### Selection by minimum direct gap from crystals that contain molybdenum

The search covers 11 crystals that contain molybdenum. Minimum direct gap is calculated successively with GLLB-SC in GPAW until a value within 0.020 eV of 1.356 eV is found. Crystal structures were relaxed with PBE+D3(BJ) before these calculations.

Known values of mean atomic mass for all candidates:

```
candidate  structure  mean atomic mass (u)
Mo2TeSe3        P3m1                  92.7
WMoSe4          Pmma                  99.3
WMo3S8         P-6m2                  60.7
Mo4SeS7           Pm                  57.3
WMoTe4         P-6m2                 131.7
MoTeSe          Pmma                 100.8
WMoTe2S2        P3m1                  99.9
Mo2TeSeS2       P3m1                  77.1
WMoTe4          C2/m                 131.7
Mo4Se7S           Cm                  80.7
WMoSe2S2          Pm                  83.6
```

Among crystals that contain molybdenum, a higher mean atomic mass has mostly gone with a smaller minimum direct gap in earlier results, and the search uses this.

1. Mo2TeSeS2 is calculated first. Result: 1.444 eV.
2. Too high. Next candidate with a higher mean atomic mass: WMoSe2S2 (83.6 u), result 1.773 eV.
3. WMoSe2S2 does not follow the rule of thumb: its result lies further from the target. Mean atomic mass alone does not determine the outcome. Since the value is above the target, WMoTe4 (P-6m2) is chosen for its higher mean atomic mass (131.7 u). Result: 1.252 eV.
4. Since the value is below the target, MoTeSe is chosen for its lower mean atomic mass (100.8 u). Result: 1.137 eV.
5. For MoTeSe, the deviation from the target increased despite the trend in mean atomic mass. The rule of thumb does not hold in every case. Since the value is below the target, Mo2TeSe3 is chosen for its lower mean atomic mass (92.7 u). Result: 1.354 eV.

This crystal is the one that was looked for.